**Volume per atom of Ir (fcc) as a function of biaxial strain in the (001) plane**

At which biaxial strain in the (001) plane does the volume per atom of Ir (fcc) come to 13.98 Å³? The answer is found by calculations with r2SCAN in the unnamed code. A deviation of up to 0.04 Å³ is accepted. Calculations are restricted to the settings -1.5, 0, +1.5 and +3 %.

The search starts at 0 %. The result is 14.20 Å³. The current value is too high. It is known that stretching a crystal usually gives it more volume. The search therefore moves to -1.5 %, which gives 13.95 Å³.

The result is close enough to the target. The search finishes after two runs. Interpolation gives about -1.32 % as the setting for exactly 13.98 Å³.